# Locating the biaxial strain in the (111) plane at which Sr2HfTiO6 (Fm-3m) reaches a target minimum direct gap

The question is which biaxial strain in the (111) plane brings the minimum direct gap of Sr2HfTiO6 (Fm-3m) to 2.311 eV, within 0.010 eV. Calculations with PBE in VASP 6.6.1 answer it. Runs are available only at 0, +0.8, +1.6 and +2.4 %.

Starting at 0 %, the calculation gives 2.471 eV. Run one sat at the edge of the available settings and came out too high. With one side left to search, +0.8 % is next. Result: 2.395 eV.

By a linear estimate the target lies at about +1.68 %. The next run is at the nearest available setting, +1.6 %: 2.315 eV. The target was 2.311 eV. This result is within tolerance, and the search stops here.